The question is at which strain along [100] under uniaxial stress the minimum direct gap of Ge8TeSe5S2 (Pm) reaches 0.646 eV, within 0.010 eV, and LDA calculations in GPAW are used to find it. Before these calculations, all structures had been relaxed with rev-vdW-DF2. Runs are only possible at -2, -1, 0, +1 and +2 %, so the answer has to come from one of those settings.

The first run, at 0 %, gives 0.595 eV. That is too low, and since a single run does not show which way to go, a second run was made at +2 %, giving 0.723 eV. Following a linear estimate based on the last two runs, the target lies near +0.8 %. The nearest available choice, +1 %, gives 0.651 eV. This is close enough to the target of 0.646 eV, and the search ends after three runs.